A worked search: the density of crystals that contain lithium

Which of 10 crystals that contain lithium had a density of 5.94 g/cm³, within 0.10 g/cm³? To find out, we calculated the density of one candidate at a time, using PBEsol in VASP.

We already had the mean atomic mass of all candidates, as shown in the table below.

| candidate | structure | mean atomic mass (u) |
|---|---|---|
| Li4Au | R-3m | 45 |
| Li2PdBr4 | P4/mmm | 63 |
| Na2Li2SeO | R-3m | 26 |
| LiZn2Rh | Heusler | 60 |
| NaLiN2O6 | R-3 | 15 |
| KLi3I4 | Pm-3m | 71 |
| LiNiAgTe2 | C2/m | 86 |
| RbLiSO | P3m1 | 35 |
| Li3BiO4 | I-43m | 37 |
| LiZnPTe3Se | P1 | 81 |

From earlier results we knew that, for crystals that contain lithium, the density mostly rose with the mean atomic mass. So when we needed a higher density, we looked at candidates with a higher mean atomic mass.

We started with KLi3I4. Its density was 3.76 g/cm³. Since the value was too low, the next candidate needed a higher mean atomic mass. We took LiNiAgTe2 (86 u), which gave 5.87 g/cm³. This crystal met the target of 5.94 g/cm³ within the tolerance, so we stopped.